# A target maximum zone-centre phonon frequency without LO shift sought across crystals of two elements

Out of 9 crystals of two elements, the search looks for one with a maximum zone-centre phonon frequency without LO shift of 621 cm⁻¹ ± 20 cm⁻¹. Each candidate is calculated in turn with LDA in CP2K 2026.2.

The mean atomic mass, known for all candidates, is given in the table below.

| candidate | structure | mean atomic mass (u) |
|---|---|---|
| SiC | P3m1 | 20 |
| Y2O3 | R-3c | 45 |
| V3Si | Pm-3n | 45 |
| TiSi | P4/nmm | 38 |
| ZrTe | NiAs type | 109 |
| AlSb | P4/mmm | 74 |
| ZrCo2 | cubic Laves | 70 |
| SiSn | zinc blende | 73 |
| YB2 | P6/mmm | 37 |

The search draws on a tendency seen in earlier results for crystals of two elements, where those with a higher mean atomic mass mostly have a lower maximum zone-centre phonon frequency without LO shift.

Calculated first, ZrCo2 has a maximum zone-centre phonon frequency without LO shift of 326 cm⁻¹.

This result is too low. A crystal with a lower mean atomic mass is therefore next. This is TiSi, with a mean atomic mass of 38 u. It gives 306 cm⁻¹.

Against the guiding tendency, the value for TiSi is further from the target. The search continues, taking this into account, since the mean atomic mass is not decisive on its own. Since the result is below target, SiC is chosen for its lower mean atomic mass of 20 u. It gives 945 cm⁻¹.

The straight line through the two most recent results reaches the target at a mean atomic mass of about 29 u. YB2, whose mean atomic mass of 37 u is nearest, yields 630 cm⁻¹.

The search therefore ends with this crystal, having required four runs in total.